Band gap across crystals that contain oxygen: looking for a match to the target

The goal here is to find, among 8 crystals that contain oxygen, one with a band gap of 1.63 eV, within 0.04 eV. Candidates were calculated one after another with PBE+D4 in the unnamed code.

For reference, here is the mean nearest-neighbour distance of every candidate, taken from previous calculations.

\begin{tabular}{lr}
\hline
candidate & mean nearest-neighbour distance (Å) \\
\hline
RbNaH2O2 (Pm) & 1.499 \\
Ag2O (CdI2 type) & 2.313 \\
CsRbNa2H4O4 (Cm) & 1.494 \\
CsNaH2O2 (Pm) & 1.517 \\
SiO2 (P4\_2/mnm) & 1.768 \\
MgZn2O3 (P-3m1) & 2.127 \\
Na2O (P6\_3/mmc) & 2.405 \\
NaCuH2O2 (C2) & 1.348 \\
\hline
\end{tabular}

For crystals that contain oxygen, previous calculations suggest a simple rule: where the mean nearest-neighbour distance is larger, the band gap is mostly smaller. The next candidate is picked accordingly.

The search begins with RbNaH2O2, which gives 2.57 eV.

That is too high, so a crystal with a larger mean nearest-neighbour distance comes next: CsNaH2O2, with a mean nearest-neighbour distance of 1.517 Å. It gives 2.53 eV.

Above the target, so the search turns to a larger mean nearest-neighbour distance. For SiO2, with a mean nearest-neighbour distance of 1.768 Å, the result is 5.31 eV.

Contrary to the rule of thumb, SiO2 took the value further from the target. The mean nearest-neighbour distance is evidently not the only factor, so the search carries on. Since the value is too high, the next candidate should have a larger mean nearest-neighbour distance. That is Na2O, at 2.405 Å, and it yields 1.62 eV.

The search is finished: this is the crystal that was sought, found after four runs.